We look among 10 crystals that contain vanadium for one with a density of states near the Fermi level of 0.7 states/eV per atom, within 0.1 states/eV per atom. The density of states near the Fermi level is calculated with PBEsol in SIESTA, one candidate after another. We begin from the mean nearest-neighbour distance of the candidates, taken from earlier calculations and given in the table that follows.

```
candidate	structure	mean nearest-neighbour distance (Å)
VNi2Sn	Heusler	2.59
Ca2VInO6	P4/mmm	2.07
V2RuW	Heusler	2.61
TaVRu2	P4/mmm	2.60
V2S5	I4/mmm	2.18
VCrO4	Cmmm	1.90
VWCN	R3m	2.06
V2O5	I4/mmm	1.77
Ta2Nb2VN5	C2/m	2.13
V2Se5	I4/mmm	2.31
```

Among crystals that contain vanadium, a larger mean nearest-neighbour distance mostly goes with a higher density of states near the Fermi level, as earlier results show. This tells us which candidates to try first.

Our first calculation is for V2O5, and the result is 0.3 states/eV per atom.

Too low. Following the rule of thumb, we move to a larger mean nearest-neighbour distance and calculate Ta2Nb2VN5 (2.13 Å), which gives 0.5 states/eV per atom.

A straight line through the last two results puts the target at a mean nearest-neighbour distance of about 2.49 Å. Of the candidates left, VNi2Sn comes nearest, at 2.59 Å, and it gives 1.2 states/eV per atom.

From a straight line through the two latest results, the target should be near a mean nearest-neighbour distance of 2.26 Å. The nearest candidate left is V2Se5, at 2.31 Å, with a result of 0.7 states/eV per atom.

The result agrees with the target within the tolerance, so the search ends with this crystal.